Static permittivity of ZrO2 (P4_2/nmc) as a function of shear strain between [100] and [001]

For ZrO2 (P4_2/nmc), which shear strain between [100] and [001] gives a static permittivity of 50.01 within 0.30? Calculations with PBEsol in VASP decide. Runs can be made only at 0, +1.5, +3 and +4.5 %.

Run 1 (+4.5 %): 43.37. The starting setting was at one end of the range, and it fell short. Hence only settings on the opposite side are left, and +1.5 % is tried next, giving 48.80. Continuing in the same direction, to 0 %: 49.96. 49.96 at 0 % is within the tolerance. Search finished after three runs.